This section seeks the biaxial strain in its plane at which TiMnCl6 (single layer) attains an electron affinity of 5.51 eV, to within 0.01 eV, using PBEsol as implemented in VASP. Calculations are available only at -2.4, -1.2, 0, +1.2 and +2.4 %, so the answer can be given only in terms of these settings.

The first run, at 0 %, gives 5.59 eV. The value lies above the target, but one run alone cannot show which way to go, and a second run at −1.2 % therefore follows. It gives 5.55 eV.

A linear estimate based on the last two runs puts the target near −2.4 %. Since the closest setting available is −2.4 %, the run is made there, with a result of 5.51 eV. No further calculation is required, as this result already lies within the tolerance.

The complete sequence of runs set out above is given in the table below, from the first calculation to the last.

```
strain (%)  electron affinity (eV)
0                             5.59
−1.2                          5.55
−2.4                          5.51
```